For ZnSe (zinc blende), which share of Zn replaced by Hg gives a transverse speed of sound of 1.488 km/s? A result within 0.050 km/s counts. We find out with PBEsol in VASP. The calculations can be done at 0, 25, 50, 75 and 100 %. No other settings are available.

At 100 %, the first run gives 1.332 km/s. Since the first setting was at the end of the list and gave a value that is too low, the remaining settings all lie on one side. We take 75 %. The result is 1.492 km/s. Good, that is within the tolerance. No more runs are needed. To hit exactly 1.488 km/s, interpolation between the runs suggests about 75.6 %.